# Searching among crystals of space group P6/mmm for a chosen density

Goal: find which of 11 crystals of space group P6/mmm has a density of 10.5 g/cm³, within 0.3 g/cm³. We calculate the density one candidate at a time with LDA in GPAW.

Known beforehand for all candidates, the mean atomic mass is:

| candidate | mean atomic mass (u) |
|---|---|
| HfNbB4 | 52 |
| AlB2 | 16 |
| Ti | 48 |
| NiSn | 89 |
| CaCu5 | 60 |
| WSe3 | 105 |
| LaCu2 | 89 |
| SrAl2 | 47 |
| LuB2 | 66 |
| LiCu2 | 45 |
| Mo | 96 |

For crystals of space group P6/mmm, earlier results link a higher mean atomic mass to a higher density in most cases. That guides which candidate comes next.

The calculation for CaCu5, our first pick, gives 7.1 g/cm³. We need a higher value and turn to Mo, with a higher mean atomic mass of 96 u. It returns 10.4 g/cm³. That matches 10.5 g/cm³, and the search ends with this crystal after two runs.